Screening crystals that contain oxygen for a given maximum zone-centre phonon frequency without LO shift

The task is to find, among 9 crystals that contain oxygen, one with a maximum zone-centre phonon frequency without LO shift within 10.0 cm⁻¹ of 574.0 cm⁻¹. Each candidate requires a separate PBEsol calculation in VASP 6.6.1.

The mean nearest-neighbour distance of each candidate is known from earlier calculations and is listed below.

```
candidate	mean nearest-neighbour distance (Å)
MgAl4PbO8 (F-43m)	1.971
CdCu2SnO4 (C2/m)	1.912
Zr2GeSnO8 (I-4)	1.929
MgHg2O3 (P3m1)	2.079
HfO (rock salt)	2.254
GaHgO2 (P6_3/mmc)	2.088
LuBO3 (R-3c)	1.553
ZrZnO3 (R3c)	2.012
Ca2PbO4 (Pbam)	2.231
```

Rule from earlier results, limited to crystals that contain oxygen: a larger mean nearest-neighbour distance mostly goes with a lower maximum zone-centre phonon frequency without LO shift. This rule guides the choice.

Starting with Ca2PbO4, the calculated maximum zone-centre phonon frequency without LO shift is 538.4 cm⁻¹. Too low. Next: GaHgO2, with a smaller mean nearest-neighbour distance (2.088 Å). Result: 571.2 cm⁻¹. This is the crystal sought. The search is complete after two runs.